Solution: picking one of the crystals that contain aluminium with a set effective electron mass

Sought is a crystal among 11 crystals that contain aluminium whose effective electron mass lies within 0.01 mₑ of 0.20 mₑ. Calculations use revTPSS in VASP, one candidate after another. The crystal structures were relaxed beforehand with another method, PBEsol. From earlier calculations, the candidates have the minimum direct gaps shown in the table.

| candidate | minimum direct gap (eV) |
|---|---|
| SrZrAl2O6 (P4/mmm) | 2.401 |
| AlInO3 (R3c) | 2.485 |
| AlIn2P3 (Imm2) | 1.519 |
| ScAlBi2O6 (P4/mmm) | 1.056 |
| YAlN2 (C2/m) | 1.933 |
| YAlGa2N4 (P-42m) | 2.119 |
| ScAl2InN4 (I-4) | 2.752 |
| AlBN2 (P-4m2) | 3.023 |
| Lu2AlGaO6 (C2/m) | 3.902 |
| Ga3AlN4 (Amm2) | 2.102 |
| YAlN2 (P3m1) | 2.416 |

Among crystals that contain aluminium, a larger minimum direct gap has mostly gone with a larger effective electron mass in earlier results, so the search uses this as a guide.

Candidate one, YAlN2 (P3m1), has an effective electron mass of 0.24 mₑ. Since the value is too high, the search moves to a smaller minimum direct gap. The choice is YAlGa2N4 (2.119 eV), which gives 0.20 mₑ. That matches the target of 0.20 mₑ, and the search stops after two runs.